Among 10 crystals that contain copper, we searched for one with a maximum atomic spin moment of 4.14 μB, within 0.20 μB, calculating one candidate at a time with VASP at the PBE+U level.

Table entries below give the volume per atom of each candidate as known from earlier calculations.

```
candidate     structure  volume per atom (Å³)
Mn2Cu3PdO6           C2                  11.8
Li2GdCu9         P4/mbm                  14.3
VMn3Cu4O8          C2/m                  11.0
V4Mn3CuO12          R-3                  10.4
NiCu2O2F          P-3m1                  10.3
Eu2Mn3Cu9As7         Pm                  16.4
Mn5CuF12           Cmmm                  13.3
KV4Cu3O12           R-3                  10.2
Cs2MnCuF6           R3m                  17.5
V3Cu2BiO8           P-1                  12.1
```

The choice among the candidates is guided by earlier results for crystals that contain copper, in which a larger volume per atom mostly came with a larger maximum atomic spin moment.

The first candidate is VMn3Cu4O8, with a calculated maximum atomic spin moment of 4.51 μB.

Being too high, this led us to a candidate with a smaller volume per atom, namely V4Mn3CuO12 (10.4 Å³), for which the calculation gives 4.11 μB.

With this result, the search has found the crystal it was looking for, after two runs.